Which of 13 crystals of four elements has a formation energy of −1.52 eV/atom, within 0.10 eV/atom? The formation energy was calculated for one candidate at a time with PBE in CP2K. Earlier calculations provide the volume per atom for every candidate, as given in the following table.

```
candidate   structure  volume per atom (Å³)
LiY3Te2S3       P-62m                  38.9
La3Ti2N3O4       Immm                  13.6
HfTiNb2N4        Pmm2                  10.7
LiYTeO           P3m1                  21.6
NaLaSn2O6        Amm2                  13.9
Ca2HfSnO6        P4mm                  13.9
Li2TaNbO6         R-3                  10.8
HfTiPb2O6        P4/m                  13.4
MgCd2SnS4        Pmm2                  29.8
Si4Ge2PbC3      I-4m2                  16.2
SrLi3ScTe4      P-43m                  34.0
BaCaZn2Ge2      P-6m2                  25.7
TiVW2Si4         Pmm2                  14.6
```

In earlier results for crystals of four elements, crystals with a larger volume per atom have mostly shown a higher formation energy. This observation is used to choose among the candidates. The first candidate is BaCaZn2Ge2, whose formation energy comes out as −0.49 eV/atom. As the result exceeds the target, the search moves to a smaller volume per atom. The next candidate, TiVW2Si4 (14.6 Å³), yields −0.19 eV/atom. Contrary to the rule of thumb, the result for TiVW2Si4 moved away from the target, so the volume per atom is evidently not the only factor. The search continues. The next candidate is HfTiNb2N4, selected for its smaller volume per atom of 10.7 Å³, since the previous value was too high. Its result is −1.49 eV/atom. This crystal meets the target within the tolerance and is the one sought.